At which biaxial strain in the (010) plane does the effective hole mass of Si3GeO8 (C2/m) come to 1.27 mₑ, within 0.01 mₑ? This question is answered here with PBE calculations in Quantum ESPRESSO. Only the settings -1, 0, +1 and +2 % were available for the runs.

A first run was made at 0 % and gave 1.31 mₑ. As the value so far is too high and one run gives no direction, a second calculation at +2 % was carried out, with the result 1.40 mₑ. According to a straight line through the last two points, the target lies at about -0.9 %. The nearest setting that can be used is -1 %, which gives 1.27 mₑ. As this falls within the allowed deviation from 1.27 mₑ, the search stopped here, having taken three runs in total.